**Mean nearest-neighbour distance screening across crystals that contain niobium**

Among 13 crystals that contain niobium, a crystal with a mean nearest-neighbour distance of 2.247 Å ± 0.030 Å is sought. Candidates are calculated one by one with PBEsol in Quantum ESPRESSO.

The mean atomic mass of each candidate is already known:

| candidate | structure | mean atomic mass (u) |
|---|---|---|
| NbCrSi | P-62m | 57.66 |
| TaNbO5 | P2_1/m | 50.55 |
| HfNbAlC | P3m1 | 77.60 |
| NbAu3Se4 | P-43m | 124.96 |
| NbIr3 | Cu3Au type | 167.39 |
| Ta2Nb2WB5 | R-3m | 78.56 |
| K2TaNbO6 | Fm-3m | 44.80 |
| Mg2ScNbO6 | P4/mmm | 28.25 |
| Na2TaNbO6 | R3 | 41.58 |
| CsLaTiNbO6 | F-43m | 50.86 |
| Nb3W2Mo2 | Fmm2 | 119.76 |
| HfNb4N5 | Immm | 62.01 |
| Hf2TiNbN4 | Pmmm | 69.22 |

Among crystals that contain niobium, a higher mean atomic mass mostly goes with a larger mean nearest-neighbour distance, according to earlier results. The choice of the next candidate follows this trend.

1. First, NbAu3Se4 is calculated, giving 2.527 Å.
2. Since the result exceeds the target, the search turns to Ta2Nb2WB5, whose mean atomic mass is lower, at 78.56 u. Its result is 2.264 Å.

This crystal satisfies the tolerance for the target value 2.247 Å, which ends the search after two runs.